The task is to find, among 11 crystals that contain gallium, one whose band gap is 0.587 eV to within 0.100 eV. Each candidate is calculated separately with PBEsol in VASP. We begin from earlier calculations, which give the following volume per atom for the candidates.

\begin{tabular}{lrr}
\hline
candidate & structure & volume per atom (Å³) \\
\hline
LuYGa2O6 & Imm2 & 10.9 \\
Al4GaInN6 & P3m1 & 11.4 \\
Ga3InTl2P6 & P-4m2 & 23.1 \\
Al2GaIn5N8 & Cm & 13.6 \\
ScAl6GaN8 & C2/m & 8.9 \\
NaGaSiGeO6 & C2 & 11.0 \\
ScGaIn2O6 & P-6m2 & 12.2 \\
Ga5InSb6 & P3m1 & 29.6 \\
Zr6Ga2Co & P-62m & 19.1 \\
La2Ga3In9 & Cm & 24.6 \\
Ga4Bi2SbP & I-42m & 27.6 \\
\hline
\end{tabular}

Earlier results for crystals that contain gallium show that those with a larger volume per atom mostly have a smaller band gap. This guides the choice.

First, ScAl6GaN8 is calculated. The result is 2.561 eV.

The value exceeds the target, which points to a crystal with a larger volume per atom. Zr6Ga2Co has 19.1 Å³, and its calculation gives 0.000 eV.

Since the value is too low, we choose ScGaIn2O6, whose volume per atom is smaller, at 12.2 Å³. Its result is 1.832 eV.

This is too high, so the next candidate should have a larger volume per atom: Al2GaIn5N8, with 13.6 Å³. It gives 0.525 eV.

The search is therefore complete after four runs, and this crystal is the answer.